# The strain along [1-100] under uniaxial stress at which Si3N4 (P6_3/m) reaches a target volume per atom

Calculations with PBE in the unnamed code locate the strain along [1-100] under uniaxial stress at which the volume per atom of Si3N4 (P6_3/m) comes to 10.63 Å³, accepting a deviation of 0.01 Å³. We compute this quantity only at -3, -2, -1 and 0 %.

At −3 %, the calculation yields 10.49 Å³.

With the current value too low, we turn to −2 %, because stretching a crystal usually gives it more volume. This run yields 10.53 Å³.

A linear estimate from the last two runs puts the target near +0.5 %, so we run at 0 %, the closest available setting, and obtain 10.63 Å³.

With this value inside the tolerance around the target of 10.63 Å³, the search concludes.